The task is to find, among 12 films that contain carbon, one with a work function of 3.7 eV, give or take 0.1 eV. Candidates are calculated one by one with PBE in VASP 6.6.1.

The mean nearest-neighbour distance of every candidate is known from earlier calculations and is listed here.

| candidate | crystal structure | film | mean nearest-neighbour distance (Å) |
|---|---|---|---|
| Ta2VC3(110) | I4/mmm | 6.6 Å | 2.1049 |
| NbW3C4(100) | Imm2 | 5.9 Å | 2.0933 |
| LiBC5(010) | Amm2 | 3.8 Å | 1.4566 |
| HfSiC2(10-10) | P6_3mc | 11.7 Å | 1.9317 |
| VWCN(11-20) | R3m | 7.6 Å | 1.9509 |
| Zr2HfCN2(010) | Immm | 4.6 Å | 2.2165 |
| MoC(11-20) | WC type | 7.3 Å | 2.1171 |
| ZrHfC2(110) | P4/mmm | 4.7 Å | 2.2143 |
| ZrC(001) | rock salt | 4.7 Å | 2.2108 |
| NbC(001) | rock salt | 17.9 Å | 2.2016 |
| VC(001) | rock salt | 10.4 Å | 2.0177 |
| Nb2CS(010) | Imm2 | 6.4 Å | 2.1902 |

Earlier results for films that contain carbon show that those with a larger mean nearest-neighbour distance mostly have a smaller work function, which helps to guide the choice. We start with MoC(11-20), which gives 4.2 eV. Since the value is above the target, a crystal with a larger mean nearest-neighbour distance comes next. Zr2HfCN2(010), whose mean nearest-neighbour distance is 2.2165 Å, yields 2.5 eV. To bring the value up, the next choice has a smaller mean nearest-neighbour distance: Nb2CS(010), at 2.1902 Å, giving 4.9 eV. To bring the value down, the next choice has a larger mean nearest-neighbour distance: ZrHfC2(110), at 2.2143 Å, giving 3.0 eV. Too low, so we turn to a smaller mean nearest-neighbour distance, choosing NbC(001) (2.2016 Å), which gives 3.7 eV. That settles it: this is the crystal that meets the target of 3.7 eV.